The question is which of 11 crystals that contain zinc has a Grüneisen parameter of 0.903, within 0.050. It is answered by calculating the Grüneisen parameter of the candidates one by one, with PBEsol in VASP.

The table below gives the bulk modulus for each candidate, as obtained in earlier calculations.

```
candidate  structure  bulk modulus (GPa)
Mg3ZnO4        Pm-3m              167.79
ZnRh       CsCl type              200.26
ZnNi          P4/mmm              171.53
MgZn2S3         P3m1               70.71
ZnBeTeSe         R3m               62.50
ZnSnAs2        I-42d               61.15
MgZnF4        I4_1md              106.54
MgZnO2          R-3m              173.22
HfZnCu2      Heusler              145.97
Li2Zn2AsP      P-4m2               65.19
ZnSnSb2        I-42d               47.24
```

From earlier results it is known that, for crystals that contain zinc, the Grüneisen parameter is mostly larger when the bulk modulus is higher. This rule, which is limited to crystals that contain zinc, is followed here.

A value of 1.342 is obtained for Li2Zn2AsP, the first candidate.

This result is too high, so a crystal with a lower bulk modulus is chosen next: ZnSnSb2, whose bulk modulus is 47.24 GPa. It gives 0.631.

From the last two results, a straight line suggests a bulk modulus of about 54.11 GPa. The candidate closest to this is ZnSnAs2, with 61.15 GPa, and a value of 0.659 is found.

The value is too low. The next candidate is therefore ZnBeTeSe, whose bulk modulus of 62.50 GPa is higher, and 0.896 is found for it.

The crystal that was sought has thus been found.